# Search among crystals of space group I-42m for a given mean nearest-neighbour distance

Which of 9 crystals of space group I-42m has a mean nearest-neighbour distance of 1.9306 Å within 0.0300 Å is determined by PET-OMAD-S+D3(BJ) calculations in UPET, one candidate at a time.

Known values of the mean atomic mass for the candidates:

| candidate | mean atomic mass (u) |
|---|---|
| Na3VO4 | 23 |
| Hf3TiO8 | 59 |
| InCd2AgSe4 | 95 |
| ZnIn2SnSb4 | 113 |
| InCd2AuSe4 | 107 |
| InCd2CuSe4 | 90 |
| Al2GaInN4 | 37 |
| Al2GaInP4 | 45 |
| Cu2HgSnSe4 | 95 |

In crystals of space group I-42m, earlier results link a higher mean atomic mass mostly to a larger mean nearest-neighbour distance. This trend guides which candidate comes next. We start with InCd2AuSe4, which gives 2.5729 Å. Since the value exceeds the target, Al2GaInN4 follows, with a lower mean atomic mass (37 u) and a result of 1.9336 Å. The result meets the target of 1.9306 Å within tolerance, and the search ends with this crystal after two runs.